This search goes through 13 crystals of four elements to find one whose density is 3.60 g/cm³, within 0.30 g/cm³. Candidates are run one at a time with PBEsol in VASP. We already have the mean atomic mass for all candidates, as listed here.

```
candidate    structure  mean atomic mass (u)
AlIn2Fe3Co6       Immm                  64.8
NbSi2BiO8        I-4m2                  40.5
Zr2TaWSi4         Pmmm                  82.4
Mg2GeS2O2           Cm                  31.1
TiSiCN          P4/mmm                  25.5
Ti5Mo2C3N4        Imm2                  37.4
TiRuPb2O6         I4/m                  65.9
Ni2Pt2SiGe        P4mm                 101.4
AlCo2SiGe         P3m1                  49.1
SrSc2PbO6       P4/mmm                  48.1
ZnCd2HgS4           P1                  77.4
BaIn2AgPd         I4mm                 116.3
Zr2Ta3CrN6        P3m1                  71.8
```

Earlier results for crystals of four elements show that those with a higher mean atomic mass mostly have a higher density. This guides which candidate to try next. The first candidate is Zr2TaWSi4, and its density comes out as 8.51 g/cm³. The result is above the target. We move to a crystal with a lower mean atomic mass, Mg2GeS2O2 at 31.1 u, and obtain 3.41 g/cm³. Its result is within the tolerance, so the search stops here with this crystal as the answer.